My question here is simple: what biaxial strain in the (001) plane brings the Fermi velocity of Al2CoRu (P4/mmm) to 4.119 ×10⁵ m/s, give or take 0.020 ×10⁵ m/s? To find out, I ran LDA calculations in Quantum ESPRESSO 7.5. The geometries were relaxed beforehand, using r2SCAN. I could only run the calculations at -2.4, -1.6, -0.8 and 0 %, so the answer has to come from those settings.

The first calculation, at 0 %, comes out at 3.735 ×10⁵ m/s. Because I had started at an extreme setting and fallen short, there was only one direction left to go. I moved to -0.8 % and obtained 3.867 ×10⁵ m/s. Drawing a straight line through the last two results, I expect the target near -2.33 %. I ran the closest available setting, -2.4 %, and got 4.123 ×10⁵ m/s. That is close enough to the target of 4.119 ×10⁵ m/s, so the search ends after three runs.